The question is which of 13 crystals that contain aluminium comes within 0.0800 eV/atom of a formation energy of −1.9606 eV/atom. Calculations with PBEsol in VASP 6.6.1 check one candidate at a time. Each candidate already has a calculated mean nearest-neighbour distance. The values are these:

| candidate | structure | mean nearest-neighbour distance (Å) |
|---|---|---|
| YAl4Ga3N8 | Cm | 1.92 |
| AlInB2N4 | R3m | 1.68 |
| GaAlAs2 | Pmn2_1 | 2.45 |
| Al2Ga2Bi2S9 | Pbam | 2.33 |
| YAlGa2O6 | R3 | 1.95 |
| Al6Co2NiCuAg2 | Pmm2 | 2.49 |
| V4AlPd2Bi | Cm | 2.49 |
| AlCo4Ni2Pt | R-3m | 2.39 |
| Al2Co3Ru3 | P-6m2 | 2.56 |
| SrAl4 | I4/mmm | 2.78 |
| Al4NiCu2Ru | Pmmm | 2.53 |
| AlSbO4 | P3_221 | 1.78 |
| Sc2AlSi2 | Immm | 2.56 |

For crystals that contain aluminium, earlier results link a larger mean nearest-neighbour distance to a higher formation energy in most cases. The search uses this to pick candidates.

The candidate Al6Co2NiCuAg2 goes first and gives −0.3235 eV/atom. That is too high, so the next candidate has a smaller mean nearest-neighbour distance: AlSbO4, at 1.78 Å. It gives −1.9311 eV/atom. This is the crystal sought. The search takes two runs in all.